### A crystal with a target mean nearest-neighbour distance among crystals of space group Pm

Which of 13 crystals of space group Pm has a mean nearest-neighbour distance of 2.57 Å, within 0.04 Å? I worked through them one at a time with PBE calculations in VASP.

The table below gives the known mean atomic mass of each candidate.

| candidate | mean atomic mass (u) |
|---|---|
| Sc3B5As8 | 49 |
| Sc2TaNbRu4Si4 | 73 |
| Si5GeP4N4 | 28 |
| Ta2NbV2CrC4 | 66 |
| AlGa5As3P3 | 58 |
| CoNiRu6Si4 | 70 |
| NbIr2MoO8 | 58 |
| ZnCd3TeSe2S | 90 |
| ZnBe2Al2Ni | 33 |
| KAgH2O2 | 30 |
| Si6GeC | 32 |
| Hf4TeS3O20 | 45 |
| BiSb3Te4Se2 | 124 |

For crystals of space group Pm, earlier results show that those with a higher mean atomic mass mostly have a larger mean nearest-neighbour distance, so I used that to guide the choice.

1. I began with Ta2NbV2CrC4. Its mean nearest-neighbour distance comes out at 2.07 Å.
2. To bring the value up, ZnCd3TeSe2S is chosen for its higher mean atomic mass (90 u). Result: 2.56 Å.

That matches 2.57 Å, so this is the crystal I was after, found in two runs.